**Finding the pressure that sets the mean nearest-neighbour distance of Ta4WN4Cl4 (P3m1)**

The goal is a mean nearest-neighbour distance of 2.198 Å for Ta4WN4Cl4 (P3m1), within 0.001 Å. We vary the pressure and calculate with vdW-DF-cx in SIESTA. Calculations are available only at 0, 2, 4 and 6 GPa.

A first run at 2 GPa yields 2.204 Å. The current result is too high. It is known that pressure usually brings the atoms closer together. The search therefore moves to 6 GPa, which gives 2.198 Å. This meets the target of 2.198 Å: at 6 GPa, the value is 2.198 Å. The search took two runs.